# A search of crystals of space group P-3m1 for a given net spin moment per atom

Problem: find one of 13 crystals of space group P-3m1 with a net spin moment per atom of 1.18 μB, allowing 0.07 μB. Calculations use PBEsol in FLEUR, one candidate at a time.

Earlier calculations give the following values of density of states near the Fermi level for the candidates.

| candidate | DOS within 0.2 eV of the Fermi level (states/eV per atom) |
|---|---|
| Li2FeO2 | 0.34 |
| Ni2Pd | 1.66 |
| Fe3Co2Pd | 1.07 |
| Fe2Pd | 1.08 |
| Sr2TiMnTe6 | 0.58 |
| ZrVN2 | 0.70 |
| Co2Cu | 0.74 |
| Fe3Co2Ni | 1.23 |
| Ti4Fe2CN | 0.63 |
| Sm2TeS2 | 3.09 |
| Fe3Co2Pt | 1.05 |
| Mn3Fe2Pt | 0.83 |
| Co3Cu | 0.76 |

In earlier results for crystals of space group P-3m1, crystals with a higher density of states near the Fermi level mostly have a larger net spin moment per atom. This rule, which applies to crystals of space group P-3m1, directs the search.

Start with Mn3Fe2Pt. The result is 1.83 μB.

This result is too high. A crystal with a lower density of states near the Fermi level is tried next. That is Li2FeO2, with a density of states near the Fermi level of 0.34 states/eV per atom. It gives 0.80 μB.

Linear estimate from the last two points: a density of states near the Fermi level of about 0.52 states/eV per atom. The closest remaining candidate is Sr2TiMnTe6, at 0.58 states/eV per atom, which gives 0.32 μB.

This departs from the rule of thumb, since the result for Sr2TiMnTe6 moved away from the target. The density of states near the Fermi level is not all that counts. The search continues. Since we are below the target, we choose a crystal with a higher density of states near the Fermi level. Co3Cu, at 0.76 states/eV per atom, gives 1.16 μB.

This crystal is the one sought, and the search ends.